Which of 14 crystals that contain aluminium has a band gap of 0.91 eV, within a tolerance of 0.10 eV? To answer this, the band gap is computed for each candidate in turn with PBE+D3 in ABINIT. Prior to these calculations, the structures were relaxed with PBEsol. Each candidate's mean atomic mass has been determined previously and is shown below.

| candidate | mean atomic mass (u) |
|---|---|
| AlN (zinc blende) | 20 |
| Al5SbAs4 (R3m) | 56 |
| AlP (wurtzite) | 29 |
| AlP (zinc blende) | 29 |
| GaAlP2 (Pmc2_1) | 40 |
| AlIn2N3 (P-3m1) | 50 |
| GaAlN2 (P-4m2) | 31 |
| AlGaO3 (R3m) | 29 |
| Al3AsP2 (Imm2) | 36 |
| AlInP2 (Pmc2_1) | 51 |
| InAlN2 (Pmc2_1) | 42 |
| AlGaInSb3 (Imm2) | 96 |
| K2Al2Sb2O7 (P-3m1) | 38 |
| Al3InP4 (P-43m) | 40 |

Earlier results for crystals that contain aluminium show that those with a higher mean atomic mass mostly have a smaller band gap, and this tendency guides the choice of candidates.

The initial candidate, Al3AsP2, gives a value of 1.46 eV. Since the value exceeds the target, the search turns to a crystal with a higher mean atomic mass, namely AlIn2N3 (50 u). The result is 0.94 eV. The result matches the target of 0.91 eV, so this crystal is the one sought, found after two runs.